**The strain along [100] under uniaxial stress required for a set uniaxial stress in AlGa3In2As6 (Cm)**

Exercise: at which strain along [100] under uniaxial stress does the uniaxial stress of AlGa3In2As6 (Cm) reach -1.4 GPa, within 0.2 GPa? We answer this with PET-OMat-S calculations in UPET 0.3.1. Consider only -2, -1, +1 and +2 %, since runs at any other setting are not possible here.

We begin at +1 % and obtain 1.0 GPa.

The current result is too high. It is known that more stretching needs more tensile stress. The search therefore moves to -2 %, which gives -2.0 GPa.

A straight line through the last two runs reaches the target at about -1.4 %. The nearest available setting is -1 %, which gives -1.0 GPa.

The settings -2 % and -1 % are neighbours, and the target -1.4 GPa lies between their results, but neither result is within the tolerance. The closer of the two is -1 %, with -1.0 GPa. Linear interpolation between the two results reaches the target at about -1.4 %.